### The share of Si replaced by Sn at which Si (I4/mmm) reaches a target band gap

For Si (I4/mmm), we search for the share of Si replaced by Sn at which the band gap equals 0.18 eV within 0.04 eV. All runs use HSE06 in the unnamed code. We take the crystal structures from an earlier relaxation with r2SCAN. Runs are possible at 0, 25, 50, 75 and 100 %, and at no other setting.

A first run at 50 % returns 0.38 eV. That is too high, and one run does not show which way to go, so we try 25 %. It gives 0.61 eV.

A straight line through the last two runs reaches the target at about 72 %. The nearest available setting, 75 %, gives 0.17 eV. The result meets the target 0.18 eV within the tolerance, and we stop here after three runs.